## Finding the biaxial strain in the (0001) plane that gives In3As2P (P3m1) the wanted density

The aim is to find the biaxial strain in the (0001) plane at which In3As2P (P3m1) reaches a density of 4.982 g/cm³, to within 0.020 g/cm³. We use SevenNet-l3i5 calculations, run in SevenNet 0.13.0. Calculations are only available at the following settings: -1.5, 0, +1.5 and +3 %.

Our first run is at 0 % and gives 5.087 g/cm³.

With the value too high at this point, the physics helps: stretching a crystal usually lowers its density. Following that, the next setting is +1.5 %, which gave 4.984 g/cm³.

This meets the target of 4.982 g/cm³ within the tolerance, so no further runs are needed.